# Locating a desired Fermi velocity among crystals that contain lithium

Calculations with MS2 in GPAW, performed for one candidate at a time, were used to find which of 13 crystals that contain lithium has a Fermi velocity of 8.4 ×10⁵ m/s, within 0.2 ×10⁵ m/s.

Values of the volume per atom from earlier calculations are available for all candidates and are collected in the table below.

| candidate | structure | volume per atom (Å³) |
|---|---|---|
| LiO | rock salt | 8.268 |
| LiAl2 | fluorite | 17.385 |
| Li2GaPd | F-43m | 13.709 |
| LiMgSn | half-Heusler | 21.454 |
| Li2GaAu | F-43m | 14.564 |
| LiPb | CsCl type | 21.493 |
| LiHg | CsCl type | 17.419 |
| LiAg | CsCl type | 15.255 |
| Li2GaIr | F-43m | 13.057 |
| LiGa2Ru | Heusler | 13.456 |
| Li3Au | Fm-3m | 15.209 |
| LiCd2Ge | F-43m | 18.864 |
| Li2GaPt | F-43m | 13.510 |

The choice of the next candidate was based on earlier results for crystals that contain lithium, in which a larger volume per atom mostly accompanies a higher Fermi velocity.

We began with LiAg, whose Fermi velocity comes out as 10.3 ×10⁵ m/s. Next, Li2GaIr was chosen for its smaller volume per atom of 13.057 Å³, since the previous value was too high. It yields 8.3 ×10⁵ m/s. With this result within the tolerance, the crystal meets the target of 8.4 ×10⁵ m/s, and no further candidates were examined.